We screened 10 crystals that contain aluminium for a mean nearest-neighbour distance of 2.381 Å, within 0.020 Å, by calculating one candidate at a time with AM05 in SIESTA. For all candidates, the mean atomic mass was available beforehand and is listed below.

| candidate | mean atomic mass (u) |
|---|---|
| Al3As2P (P3m1) | 44 |
| AlInSbAs (Pmm2) | 85 |
| ScAl (CsCl type) | 36 |
| YScAlN3 (P3m1) | 34 |
| Al5AsP4 (R3m) | 33 |
| Al2SbAs (R3m) | 63 |
| BaAl4 (I4/mmm) | 49 |
| Al2Cu2Ag (R3m) | 58 |
| Ga3AlN4 (P3m1) | 37 |
| Al4AsP3 (P-4m2) | 34 |

Candidates were chosen according to earlier findings for crystals that contain aluminium, in which a higher mean atomic mass mostly accompanied a larger mean nearest-neighbour distance.

The calculation for AlInSbAs, the first candidate, yielded 2.600 Å.

To lower the result, we selected Al2SbAs, whose mean atomic mass of 63 u was lower, and obtained 2.542 Å.

The result exceeded the target, so a candidate with a lower mean atomic mass was calculated next. For BaAl4, with 49 u, the result was 2.831 Å.

The calculation for BaAl4 departed from the rule of thumb and moved the result away from the target, showing that more than the mean atomic mass mattered. We continued the search. Since the value exceeded the target, the next candidate was chosen with a lower mean atomic mass. The calculation for Al5AsP4 (33 u) yielded 2.387 Å.

The search among crystals ended here, as this candidate matched the target within the tolerance.